ZrMoN2 (R-3m): adjusting pressure to obtain a required lattice parameter c

This brief records a search for the pressure that brings the lattice parameter c of ZrMoN2 (R-3m) to 14.6591 Å, to within 0.0300 Å, using PBEsol as implemented in GPAW 26.7.0. The runs were restricted to 0, 5, 10 and 20 GPa, and no other settings can be evaluated.

Starting at 10 GPa, the value obtained is 14.7245 Å.

At this stage the result is too high. It is known that pressure usually shortens the lattice parameters. The search therefore moves to 20 GPa, where the value is 14.5963 Å. Although the target of 14.6591 Å lies between the results for the neighbouring settings 10 GPa and 20 GPa, neither is within the tolerance. The closest result belongs to 20 GPa, namely 14.5963 Å. By linear interpolation, the target would be reached at approximately 15.1 GPa.